For VSi2 (Fddd), a mean nearest-neighbour distance of 2.446 Å is wanted, with a tolerance of 0.001 Å. The biaxial strain in the (100) plane is changed from run to run, and the mean nearest-neighbour distance is calculated each time with r2SCAN in the unnamed code. The choice of settings is limited, since a run can be set up only at -1.5, -1, -0.5 and 0 %.

To begin with, a calculation is made at 0 %. It gives 2.454 Å.

So far the result is too high. It is known that stretching a crystal usually moves its atoms apart. Accordingly, −0.5 % is tried next, and 2.446 Å is obtained. The required accuracy has been reached, and the search is finished with two runs.